How the pressure sets the lattice parameter b of ZrCl4 (P2/c)

The question here is at which pressure the lattice parameter b of ZrCl4 (P2/c) comes to 7.055 Å, to within 0.040 Å. Calculations with PBE+D3(BJ) in VASP are used to find it. We are restricted here to a fixed set of settings, namely 0, 2, 4 and 8 GPa.

We begin at 4 GPa, which gives 6.894 Å. We know that pressure usually shortens the lattice parameters. With the current value too low, this points to 2 GPa as the next setting, and the run there gives 7.068 Å. This value is close enough to the target, so the search is finished. By interpolation between the runs, the exact value 7.055 Å corresponds to about 2.15 GPa.